### Screening crystals of the WC type for a target density of states near the Fermi level

We are given 8 crystals of the WC type and wish to find one whose density of states near the Fermi level lies within 0.010 states/eV per atom of 0.124 states/eV per atom. The density of states near the Fermi level is computed for a single candidate at a time, with WC in Elk 10.4.9. It should be borne in mind that the atomic positions and cell shapes come from a prior relaxation with PBEsol.

Each candidate's mean atomic mass is available in advance, and the values are set out below.

| candidate | mean atomic mass (u) |
|---|---|
| SiC | 20 |
| MoN | 55 |
| NbP | 62 |
| MoP | 63 |
| WP | 107 |
| NbN | 53 |
| AlP | 29 |
| TiTa | 114 |

In earlier results for crystals of the WC type, those with a higher mean atomic mass have mostly had a higher density of states near the Fermi level, so we choose candidates with this in mind. Starting with MoP, the calculation gives 0.385 states/eV per atom. Since the value is too high, we choose NbN, with a lower mean atomic mass of 53 u, and obtain 0.118 states/eV per atom. This is the crystal we were looking for, so the search ends here.